To find the biaxial strain in the (001) plane that brings the strain normal to the plane of Na7LiB4O10 (P1) to −0.94 % (within 0.20 %), I ran a series of PBE calculations with VASP 6.6.1. The settings available are -2, -1, +1 and +2 %. No other values can be run.

I started at −2 %, which gives 1.94 %.

At this point the result is too high. The physics helps here: a crystal that is stretched in a plane usually gets thinner across it. So +1 % is the sensible next step, and it returns −0.92 %.

That meets the target within the tolerance, and the search ends here.